Target effective electron mass within crystals that contain zirconium

Target: an effective electron mass of 0.25 mₑ, within 0.04 mₑ, among 8 crystals that contain zirconium. Calculations run one candidate at a time, with PBE in Quantum ESPRESSO 7.5.

Known minimum direct gap of the candidates, taken from earlier calculations:

```
candidate,minimum direct gap (eV)
ZrTi2GeO8 (P2),2.69
BaSrZrTiO6 (Pmmm),2.38
Zr3Ge3N8 (Imm2),1.11
ZrTi5N4O6 (Cm),1.72
ZrO2 (Pbcn),4.25
Zr3Ge3N8 (R3),1.32
ZrSi4GeN8 (I-4),2.34
Ba2Zr2N3F3 (P-4m2),1.80
```

Guide for the choice: in earlier results for crystals that contain zirconium, minimum direct gap and effective electron mass mostly rise together, a larger minimum direct gap with a larger effective electron mass.

The search begins with ZrSi4GeN8, whose effective electron mass is 0.46 mₑ. Since the value is too high, Ba2Zr2N3F3 is tried next for its smaller minimum direct gap of 1.80 eV. It gives 0.54 mₑ. For Ba2Zr2N3F3 the value moved away from the target, against the rule of thumb. The minimum direct gap alone does not decide, and the search continues. Since the value is too high, Zr3Ge3N8 (Imm2) is tried next for its smaller minimum direct gap of 1.11 eV. It gives 0.26 mₑ. This is the crystal sought, and the search ends.